## Search over pressure for a target band gap of CaClF (P4/nmm)

For CaClF (P4/nmm), the pressure is varied until the band gap comes to 5.28 eV, within 0.01 eV. The calculations use LDA (VWN) in FLEUR. The crystal structures had been relaxed beforehand with PBEsol. The available settings are 0, 2, 4 and 6 GPa, and runs at any other setting are not possible.

The first run, at 0 GPa, gives 5.38 eV.

Because the first run sat at the edge of the range and its value was too high, the search can only move in one direction. 4 GPa is next and yields 5.28 eV.

This is within the tolerance, and the search ends after two runs.